**Search over pressure for a chosen lattice parameter a of Sb (R-3m)**

This search sought the pressure giving Sb (R-3m) a lattice parameter a of 4.320 Å, within 0.002 Å. All runs used PBEsol with VASP. Runs were possible only at 0, 0.5, 1, 1.5 and 2 GPa.

Run 1 was made at 1.5 GPa and gave 4.294 Å.

It is known that pressure usually shortens the lattice parameters. Because the current value was too low, 1 GPa was chosen next. It gave 4.304 Å.

A linear estimate from the last two runs put the target near 0.20 GPa. The run at 0 GPa, the closest setting available, gave 4.324 Å.

Since the results at 0 GPa and 1 GPa bracketed the target, 0.5 GPa was tried next and gave 4.314 Å.

The target, 4.320 Å, was bracketed by 0 GPa and 0.5 GPa but not reached within the tolerance by either. Of the two, 0 GPa was closer and gave 4.324 Å. On a straight line between the results, the target fell at about 0.20 GPa.

The table below records every run from this study in the order it was carried out.

| pressure (GPa) | a (Å) |
|---|---|
| 1.5 | 4.294 |
| 1 | 4.304 |
| 0 | 4.324 |
| 0.5 | 4.314 |